## Pt3W (I4/mmm): biaxial strain in the (001) plane required for a target density

The question is at which biaxial strain in the (001) plane the density of Pt3W (I4/mmm) reaches 21.430 g/cm³, within 0.020 g/cm³. Calculations with r2SCAN in the unnamed code answer it. Calculations are available only at -2.25, -1.5, -0.75 and 0 %.

At 0 %, the first run yields 21.018 g/cm³. Since stretching a crystal usually lowers its density and the present value is too low, -1.5 % is the natural next setting. It yields 21.276 g/cm³. A straight line through the last two runs reaches the target at about -2.40 %. The nearest available setting, -2.25 %, gives 21.420 g/cm³. The search thus ends after three runs, the target of 21.430 g/cm³ being met within the tolerance.